The target is an elastic constant C13 of 142 GPa for ZrB2 (P6/mmm), with a tolerance of 2 GPa. The setting varied is the pressure. Each run uses PBEsol in VASP. Only the settings 0, 2.5, 5, 7.5 and 10 GPa were available for the runs.

At 5 GPa, the calculation yields 145 GPa. The target is lower than this. A second point at 0 GPa is taken to find the direction. It returns 130 GPa. The runs at 0 GPa and 5 GPa lie on opposite sides of the target. The next setting, 2.5 GPa, lies between them. It yields 137 GPa. The target of 142 GPa is not reached within the tolerance by any available setting. It lies between the results of the neighbouring settings 2.5 GPa and 5 GPa. The nearer result is 145 GPa, obtained with 5 GPa. A linear estimate places the target at about 4.1 GPa.